At what pressure does the lattice parameter b of GeBi2Te2S2 (Imm2) reach 6.065 Å, to within 0.010 Å? We answer this with calculations using r2SCAN in VASP. Calculations can only be run at the following settings: 0, 2, 4 and 6 GPa.

Starting at 0 GPa, we obtain 6.156 Å.

Our value is too high. It is known that pressure usually shortens the lattice parameters, so the search continues with 2 GPa. This gives 6.064 Å.

As this falls within the tolerance, we stop the search, having made two runs in total.

If we interpolate between the runs, exactly 6.065 Å corresponds to about 1.98 GPa.